At which strain along [11-20] under uniaxial stress does the volume per atom of Ni2SbAs (P-6m2) reach 16.246 Å³, to within 0.010 Å³? Calculations with MACE-MPA-0 in MACE are used to find out. Runs are possible at -1.5, 0, +1.5 and +3 % and at no other settings.

We begin at 0 %, which gives 16.159 Å³. The value so far is too low. Since stretching a crystal usually gives it more volume, the next setting to try is +1.5 %, which gives 16.241 Å³. The value lies inside the tolerance, so the search finishes with two runs.